### Adjustment of share of Cu replaced by Co to reach a set density of states near the Fermi level for Cu (fcc)

For Cu (fcc), the share of Cu replaced by Co giving a density of states near the Fermi level of 1.147 states/eV per atom, to within 0.001 states/eV per atom, was sought through a series of calculations with PBE in VASP. The available settings were limited to 0, 50, 75 and 100 %, and no runs were made at other values.

Starting at 50 %, the calculation returned 1.049 states/eV per atom. The result fell short of the target, but one run alone did not indicate the direction. A second run at 100 % gave 1.147 states/eV per atom. This lay within the tolerance, and no further settings were tried.